This section finds the biaxial strain in the (001) plane that gives Zn2SeS (P-4m2) a volume per atom of 20.838 Å³. The tolerance is 0.020 Å³. SevenNet-0+D3(BJ) calculations in SevenNet are used. Calculations can be done at -2.4, -1.6, -0.8 and 0 % only.

The search begins at -0.8 %, which gives 20.945 Å³. So far the value is too high. We know that stretching a crystal usually gives it more volume. The search therefore moves to -1.6 % and obtains 20.826 Å³. The target is met within the tolerance, and the search is complete. By interpolation, a value of exactly 20.838 Å³ corresponds to about -1.519 %.